### A screen of crystals that contain sodium by elastic constant C12

The search covers 9 crystals that contain sodium, looking for an elastic constant C12 of 20.66 GPa with a tolerance of 3.00 GPa. Each candidate is calculated separately with PET-MAD-S 1.6 in UPET. Earlier calculations provide the mean nearest-neighbour distance of all candidates, as summarized below.

| candidate | mean nearest-neighbour distance (Å) |
|---|---|
| NaBO2 (I-42d) | 1.68 |
| NaSiSn (P4/nmm) | 2.87 |
| NaAu2 (cubic Laves) | 2.94 |
| Na2AlBC2 (P-6m2) | 2.12 |
| Cs2NaLaCl6 (Fm-3m) | 2.96 |
| NaAuSe (P6_3/mmc) | 2.79 |
| Na8Li3InPb4 (P-6m2) | 3.12 |
| NaF (rock salt) | 2.30 |
| K2Na2PBr (P4mm) | 2.99 |

Within crystals that contain sodium, those with a larger mean nearest-neighbour distance have mostly shown a lower elastic constant C12 in earlier results, and the selection follows this rule. Calculation starts with NaAuSe, whose elastic constant C12 comes out at 78.46 GPa. The value is too high, which points to a larger mean nearest-neighbour distance. The next candidate, Na8Li3InPb4 at 3.12 Å, gives 21.00 GPa. This crystal is the one sought, which ends the search after two runs.